Candidates: 9 crystals that contain aluminium. Wanted: a maximum zone-centre phonon frequency without LO shift of 294.63 cm⁻¹, allowing 20.00 cm⁻¹. Each is calculated in turn with PET-MAD-S 1.6 in UPET.

The table gives the mean atomic mass of every candidate, already known before the search.

| candidate | structure | mean atomic mass (u) |
|---|---|---|
| AlRu | CsCl type | 64 |
| Al3GaSb3P | Cm | 68 |
| Al2Pd | antifluorite | 53 |
| AlCuMo2S8 | P2 | 45 |
| YSc2Al2N5 | I4mm | 30 |
| Al3In4P7 | R3m | 54 |
| VAlSn2O8 | I-4 | 37 |
| Al2GaBr9 | P-3m1 | 70 |
| AlRu2W | Heusler | 103 |

Past results for crystals that contain aluminium: where the mean atomic mass is higher, the maximum zone-centre phonon frequency without LO shift is mostly lower. Choosing candidates on that basis. The first crystal calculated is AlCuMo2S8, giving 439.94 cm⁻¹. Result above target. Next candidate AlRu, whose mean atomic mass of 64 u is higher. It gives 320.14 cm⁻¹. The last two results, joined by a straight line, meet the target at a mean atomic mass of about 68 u. Of the remaining crystals, Al3GaSb3P (68 u) is closest. It gives 396.44 cm⁻¹. This went the wrong way. Al3GaSb3P does not follow the rule, so there is more to it than the mean atomic mass. Search continues. Result above target. Next candidate Al2GaBr9, whose mean atomic mass of 70 u is higher. It gives 296.59 cm⁻¹. This crystal meets the target of 294.63 cm⁻¹. Search ended after four runs.